# Finding the biaxial strain in the (001) plane at which Si3Ge3N8 (Pm) reaches a target density

At which biaxial strain in the (001) plane the density of Si3Ge3N8 (Pm) comes to 4.299 g/cm³, within 0.008 g/cm³, is settled here by calculations with MACE-MPA-0 in MACE. Only the settings -2.25, -1.5, -0.75 and 0 % were available for the runs.

First, -1.5 % is tried, giving 4.322 g/cm³. It is known that stretching a crystal usually lowers its density. With the present value too high, the next run therefore uses -0.75 %, which yields 4.282 g/cm³. Neither of the adjacent settings -1.5 % and -0.75 % meets the tolerance, although the target of 4.299 g/cm³ lies between their results. The closest result belongs to -0.75 %, with 4.282 g/cm³. A linear estimate between the two puts the crossing at roughly -1.07 %.